We search 14 crystals of two elements for one with a mean nearest-neighbour distance of 2.06 Å within 0.04 Å, calculating the mean nearest-neighbour distance with PET-OMAD-S in UPET for one candidate at a time. The table collects the mean atomic mass of the candidates, which we know before starting.

```json
[
  {"candidate": "CaLa3", "structure": "Cu3Au type", "mean atomic mass (u)": 114.2},
  {"candidate": "GePb3", "structure": "P-4m2", "mean atomic mass (u)": 173.6},
  {"candidate": "HgS", "structure": "P4_2/mnm", "mean atomic mass (u)": 116.3},
  {"candidate": "ScGa2", "structure": "cubic Laves", "mean atomic mass (u)": 61.5},
  {"candidate": "SiC", "structure": "Amm2", "mean atomic mass (u)": 20.0},
  {"candidate": "In2Se3", "structure": "Pnma", "mean atomic mass (u)": 93.3},
  {"candidate": "AlCu3", "structure": "Pm-3n", "mean atomic mass (u)": 54.4},
  {"candidate": "ScSi", "structure": "Cmcm", "mean atomic mass (u)": 36.5},
  {"candidate": "Ti5Nb", "structure": "Cm", "mean atomic mass (u)": 55.4},
  {"candidate": "LiO", "structure": "C2/m", "mean atomic mass (u)": 11.5},
  {"candidate": "MgTe", "structure": "zinc blende", "mean atomic mass (u)": 76.0},
  {"candidate": "SiGe2", "structure": "P3m1", "mean atomic mass (u)": 57.8},
  {"candidate": "Ta2O5", "structure": "Pbam", "mean atomic mass (u)": 63.1},
  {"candidate": "VN", "structure": "NiAs type", "mean atomic mass (u)": 32.5}
]
```

We rely on earlier results for crystals of two elements, in which a higher mean atomic mass mostly accompanies a larger mean nearest-neighbour distance, to select among the candidates.

1. We start with HgS, whose mean nearest-neighbour distance comes out at 2.50 Å.
2. The value exceeds the target, and we choose MgTe, whose mean atomic mass is lower at 76.0 u. It gives 2.79 Å.
3. For MgTe, the value departs from the target instead of approaching it, so mean atomic mass only partly guides the choice. We proceed with further candidates. Since the result is too high, the next candidate has a lower mean atomic mass. For LiO (11.5 u), we obtain 1.73 Å.
4. The last two results place the target at a mean atomic mass of about 31.6 u on a straight line. Nearest among the remaining crystals is VN (32.5 u), which gave 2.05 Å.

This crystal is the one sought, and the search ends.